### A target elastic constant C13 among crystals that contain selenium

The question is which of 15 crystals that contain selenium has an elastic constant C13 of 30.65 GPa. A tolerance of 3.00 GPa is allowed. Each candidate is calculated one at a time with r2SCAN+rVV10 in the unnamed plane-wave code. From earlier calculations we have the following formation energies.

| candidate | formation energy (eV/atom) |
|---|---|
| Pb3TeSeS (P3m1) | -0.621 |
| Cu2SeS (P-6m2) | -0.145 |
| NaAgSe (P4/nmm) | -0.731 |
| CaPd5Se (P4/mmm) | -0.447 |
| Ga3InTeSe3 (P3m1) | -0.575 |
| WMoSe2S2 (P-6m2) | -0.861 |
| Sc2Te2Se (R-3m) | -1.562 |
| GaIn3Se3S (P3m1) | -0.666 |
| Bi2Te2Se (R-3m) | -0.343 |
| WPbSe4 (I4_1/a) | -0.295 |
| WTeSe (P6_3mc) | -0.320 |
| Ge2SeS (R-3m) | -0.195 |
| Sn3TeSeS (P3m1) | -0.392 |
| GaInSe2 (P6_3mc) | -0.637 |
| Hf2SeS3 (P3m1) | -1.796 |

For crystals that contain selenium, formation energies and elastic constants C13 mostly rise together in earlier results. So a higher formation energy points to a higher elastic constant C13. The choice follows this rule. The first calculation is for WMoSe2S2. It yields 10.54 GPa. The value is too low. We choose Ga3InTeSe3, whose formation energy is higher, at -0.575 eV/atom. It returns 9.93 GPa. Ga3InTeSe3 did not behave as expected. Its value moved away from the target. The formation energy alone does not decide the result. We continue. Since the value falls short of the target, the search moves to a higher formation energy and takes WPbSe4 (-0.295 eV/atom). Its result is 30.00 GPa. This crystal meets the target of 30.65 GPa. The search stops here.